Which of the crystals of space group R3m meets the elastic constant C33 target

The question is which of 13 crystals of space group R3m reaches an elastic constant C33 of 152.2 GPa, within 5.0 GPa. Candidates are calculated one after another using PET-MAD-S 1.6 in UPET 0.3.1. The candidates, with volume per atom as known from earlier calculations:

```
candidate	volume per atom (Å³)
Si3Ge4Pb	23.8
GaIn6Sb7	34.1
SiPb2C	24.5
CdHgTeS	30.3
HfTa2WC4	11.2
ZrNbC	15.7
Al3Ga2Sb2As3	25.3
CdSiAs2	25.0
Ge9Sn	24.2
In5Sb3PN	28.8
Ga4In3As7	25.2
Zn3BeSeS3	19.0
Al3Ga4As4P3	21.8
```

Among crystals of space group R3m, a larger volume per atom has mostly gone with a lower elastic constant C33 in earlier results, so that guides which candidate to try. The first candidate is CdHgTeS. Its elastic constant C33 comes out as 77.8 GPa. To raise the result, the next crystal has a smaller volume per atom: CdSiAs2, at 25.0 Å³. Its calculation gives 114.7 GPa. The last two results give a linear estimate of about 19.6 Å³ for the volume per atom. Among the remaining crystals Zn3BeSeS3 is closest, at 19.0 Å³. It gives 154.0 GPa. Zn3BeSeS3 meets the target with 154.0 GPa, after three runs.